Strain along [110] under uniaxial stress as a control on the mean nearest-neighbour distance of YPdBi (half-Heusler)

At which strain along [110] under uniaxial stress would the mean nearest-neighbour distance of YPdBi (half-Heusler) come to 2.9263 Å, within 0.0007 Å? We answered this with PBE runs in CP2K. Only the settings 0, +1, +2 and +3 % were accessible to the calculations.

Starting at +3 %, we obtained 2.9120 Å. With the first run at one end of the range and its value too low, the remaining settings all lay on one side. We ran +1 % next and obtained 2.9214 Å. Following a straight line through the previous two runs to about 0.0 %, we ran at the nearest setting, 0 %, and obtained 2.9263 Å. It was within the tolerance, so the search stopped there.